## Screening crystals that contain sulfur for a target minimum direct gap

Among 10 crystals that contain sulfur, we look for a minimum direct gap of 2.541 eV. Anything within 0.050 eV will do. The minimum direct gap comes from r2SCAN calculations in the unnamed code, done for one candidate after another. A note on structures. These were relaxed with PBEsol before the calculations here. The table below lists the mean atomic mass of each candidate. These values are already known.

| candidate | structure | mean atomic mass (u) |
|---|---|---|
| Zn6SeS5 | P-4m2 | 53 |
| Zn5Te2S3 | C2 | 68 |
| Pb3TeSeS | P3m1 | 143 |
| Cs2Pt3Se2S2 | Fmm2 | 119 |
| Cd5Se2S3 | R3m | 82 |
| TiCdCu2S4 | I-42m | 52 |
| NbCu3S4 | P-43m | 51 |
| Cd3SeS2 | P-3m1 | 80 |
| AlBiS3 | R3c | 66 |
| Bi4SeS5 | P2_1/m | 108 |

Among crystals that contain sulfur, a higher mean atomic mass mostly goes with a smaller minimum direct gap. This guides our choice.

Candidate one is Pb3TeSeS, with a result of 0.715 eV.

With the result below the target, the search moved to Zn6SeS5, whose mean atomic mass is lower at 53 u, and obtained 2.533 eV.

The search ends here. Zn6SeS5 comes out at 2.533 eV, which meets the target of 2.541 eV.